## Finding a set mean nearest-neighbour distance among crystals of space group P3m1

Among 13 crystals of space group P3m1, which one has a mean nearest-neighbour distance of 2.498 Å, within 0.020 Å? PBEsol+D3(BJ) calculations in SIESTA are run for one candidate at a time. The mean atomic mass of each candidate is already known:

```
candidate   mean atomic mass (u)
Al2GaSb2As                    74
Cd3TeS2                       88
Na3LiS4                       26
InAlN2                        42
Zn3Hg3Te5S                   122
Ga3As2P                       65
MgZn3Se4                      67
AlInAs2                       73
Al2PN                         25
Mg3Zn3Te5S                    78
MgZnSe2                       62
AlIn5N6                       57
Zn2PCl                        49
```

Trend for crystals of space group P3m1: higher mean atomic mass, mostly larger mean nearest-neighbour distance. Used to guide the search.

1. The first candidate is Na3LiS4. Its mean nearest-neighbour distance is 2.471 Å.
2. Below the target. A higher mean atomic mass is needed, so InAlN2 comes next, with 42 u. Its result is 1.950 Å.
3. The rule of thumb fails for InAlN2. Its result lies further from the target. Other things than the mean atomic mass matter too. Search continues. Since the value falls short of the target, the search moves to a higher mean atomic mass. Cd3TeS2, at 88 u, gives 2.546 Å.
4. By a straight line through the two latest results, the target lies near a mean atomic mass of 84 u. Mg3Zn3Te5S is closest among the rest, at 78 u, and gives 2.598 Å.
5. Mg3Zn3Te5S goes against the rule of thumb. Its result is further from the target. The mean atomic mass alone does not decide. The search continues. To bring the value down, you take MgZn3Se4, with a lower mean atomic mass (67 u), and obtain 2.452 Å.
6. The last two results, joined by a straight line, point to a mean atomic mass of about 70 u. AlInAs2, at 73 u, is the closest left. It gives 2.494 Å.

This is the crystal searched for. The search ends.